**Screening crystals of space group C2/m by band gap**

Which of 13 crystals of space group C2/m has a band gap of 5.485 eV, within 0.200 eV? We calculate the band gap with r2SCAN in VASP, one candidate at a time. Before these calculations, the structures had been relaxed with another method, PBEsol. The table below lists the mean atomic mass of each candidate, which is already known.

\begin{tabular}{lr}
\hline
candidate & mean atomic mass (u) \\
\hline
Ge7TeSe6 & 79.27 \\
Zr4CN3 & 52.37 \\
Mn2CoIr & 90.26 \\
LaAgW2O8 & 61.87 \\
CdPb3Te4 & 155.55 \\
Sc2Si2O7 & 23.46 \\
ScAlCu2O4 & 32.88 \\
Pb2TeS & 143.51 \\
Al2O3 & 20.39 \\
Hf3SiO8 & 57.63 \\
LuYNi4Si4 & 61.10 \\
MnCoNi2 & 57.81 \\
InSbOF5 & 43.45 \\
\hline
\end{tabular}

The choice of candidate is guided by earlier results for crystals of space group C2/m, in which a higher mean atomic mass mostly came with a smaller band gap.

First, we calculate Zr4CN3. The result is 0.000 eV. Too low. The next choice is Sc2Si2O7, with a lower mean atomic mass of 23.46 u, and it yields 5.021 eV. Drawing a straight line through the previous two points, the target should be near a mean atomic mass of 20.79 u. The nearest remaining candidate is Al2O3, at 20.39 u, which gives 5.468 eV. With a result this close to 5.485 eV, this crystal is the answer, found after three runs.